Target: an effective hole mass of 0.23 mₑ, within 0.01 mₑ. Candidates: 9 single layers. Each is calculated in turn with LDA in FLEUR MaX-R8.1. Atomic positions and cells were first relaxed with PBE.

Known values of the band gap, from earlier calculations:

| candidate | band gap (eV) |
|---|---|
| MnBi2Te2Se2 | 0.37 |
| BiSbI6 | 2.23 |
| AuBr | 1.99 |
| SnSeS | 0.83 |
| WTeSe | 1.34 |
| HfSeS | 0.74 |
| AuI | 2.03 |
| La2MnTe2Se2 | 0.57 |
| AuCl | 2.16 |

Earlier results for single layers suggest that a larger band gap usually comes with a larger effective hole mass. The search uses this.

1. WTeSe comes first. Its effective hole mass is 0.53 mₑ.
2. Too high. Next comes SnSeS, with a smaller band gap of 0.83 eV. Result: 0.35 mₑ.
3. A linear estimate from the last two results gives a band gap of about 0.49 eV. The closest remaining candidate is La2MnTe2Se2, with 0.57 eV. It gives 0.43 mₑ.
4. La2MnTe2Se2 goes against the rule of thumb: its result lies further from the target. The band gap alone does not decide. The search goes on. Since the value is too high, MnBi2Te2Se2 is tried next for its smaller band gap of 0.37 eV. It gives 0.24 mₑ.

This is the crystal that was looked for, so the search ends.